**Target minimum direct gap of BaTiO3 (P6_3/mmc) and the corresponding biaxial strain in the (0001) plane**

The task is to find the biaxial strain in the (0001) plane at which the minimum direct gap of BaTiO3 (P6_3/mmc) reaches 1.856 eV, to within 0.010 eV. Calculations with PBE in VASP are used to answer it. For this study, calculations are possible at -3, -2, -1 and 0 % and at no other setting.

We began at 0 %, which gives 1.769 eV. Starting from an extreme setting produced a value that is too low, so every remaining candidate lies on the opposite side. Running −2 % next yields 1.879 eV. The results at −2 % and 0 % straddle the target. A run at −1 %, in between, gives 1.825 eV. Neither −2 % nor −1 % gives a result within tolerance, although the target of 1.856 eV lies between them and no setting sits between the two. The closer of the pair is −2 %, with 1.879 eV. Interpolating linearly gives an estimate of about −1.6 %.